Among 12 crystals of space group R-3, I looked for one with a maximum zone-centre phonon frequency without LO shift of 539.27 cm⁻¹ within 20.00 cm⁻¹, calculating the maximum zone-centre phonon frequency without LO shift with PBEsol in VASP for one candidate at a time.

The following table lists the mean atomic mass, already known for every candidate.

| candidate | mean atomic mass (u) |
|---|---|
| La2MgGeO6 | 47.07 |
| CaPbO3 | 59.05 |
| MgTiB2O6 | 18.98 |
| AlGaIn2O6 | 42.23 |
| MgZrB2O6 | 23.31 |
| Ga2O3 | 37.49 |
| AlCoO3 | 26.78 |
| Na2WSnO6 | 44.45 |
| MgHfB2O6 | 32.04 |
| Mg6WSeO12 | 30.03 |
| NaAsF6 | 26.49 |
| MgHfO3 | 50.16 |

The choice of candidates was guided by earlier results for crystals of space group R-3, in which a higher mean atomic mass was mostly accompanied by a lower maximum zone-centre phonon frequency without LO shift. I began with MgZrB2O6 and found a maximum zone-centre phonon frequency without LO shift of 1217.25 cm⁻¹. Since the result is above the target, the next candidate was CaPbO3, with a higher mean atomic mass of 59.05 u. This gave 535.12 cm⁻¹. With this result inside the tolerance, I identified this crystal as the one sought.